Target density: a search through crystals of space group Fm-3m

Which of 16 crystals of space group Fm-3m reaches a density of 16.514 g/cm³? A deviation of up to 0.400 g/cm³ is accepted. The candidates are calculated one after the other, using EAM in LAMMPS. The mean atomic mass is available for all candidates. The table shows it.

```
candidate	mean atomic mass (u)
Ag6Mo	106.17
Ag3Pb	132.70
AlCu7	58.98
Fe3W	87.84
TaW3	183.12
Au3W	193.69
FeCo6Pt	75.57
AlPd7	96.49
Ni3Pd	70.62
AgW3	164.85
AuW3	187.12
Cu6AuPt	96.67
Ta3Fe	149.67
FeNi7	58.34
Al7Ag	37.09
Ni7Pt	75.74
```

Earlier results cover crystals of space group Fm-3m. Within this group, the density is mostly higher when the mean atomic mass is higher. This trend guides the next choice.

Ni3Pd is calculated first. It gives 9.474 g/cm³. Too low. The next pick is AgW3, whose mean atomic mass is higher, at 164.85 u. It gives 16.448 g/cm³. This crystal is the one sought. The search ends after two runs.